The question is which share of Cl replaced by Br brings the band gap of ZrHfCl8 (P2) to 2.874 eV, within 0.020 eV. It is answered with PBE+D3(BJ) in VASP. Values are available at 0, 25, 50, 75 and 100 %. Other settings have no entries.

We start at 25 %. This gives 3.214 eV.

This is above the target, and the direction is not yet known. The next run is at 75 % and gives 2.864 eV.

This matches the target of 2.874 eV within the tolerance. The search stops after two runs.

By interpolation between the runs, the value 2.874 eV lies at about 73.6 %.